Among 8 crystals of space group P1 that contain phosphorus, we look for one whose band gap is 0.28 eV, allowing 0.04 eV. Each candidate's band gap is calculated in turn using PBEsol in CP2K.

For reference, the table lists the formation energy of each candidate, taken from earlier calculations.

| candidate | formation energy (eV/atom) |
|---|---|
| Al2Ga4As3P3 | -0.394 |
| Cd2SiGeAsP3 | -0.136 |
| Ni4BiAs3P4 | -0.246 |
| Cd2SiGeAs3P | -0.082 |
| Ga7Sb3As2P2 | -0.218 |
| MnIrB2P2 | -0.110 |
| Ni4Bi3AsP4 | -0.115 |
| BiSbAsPO10 | -1.203 |

Earlier results for crystals of space group P1 that contain phosphorus show that those with a higher formation energy mostly have a smaller band gap, and we use this to guide the choice of the next candidate. The first candidate is Cd2SiGeAsP3, whose band gap comes out at 0.88 eV. Since the result is above the target, we turn to a crystal with a higher formation energy, namely Cd2SiGeAs3P (-0.082 eV/atom). It gives 0.26 eV. This is the crystal we were looking for, so the search ends here after two runs.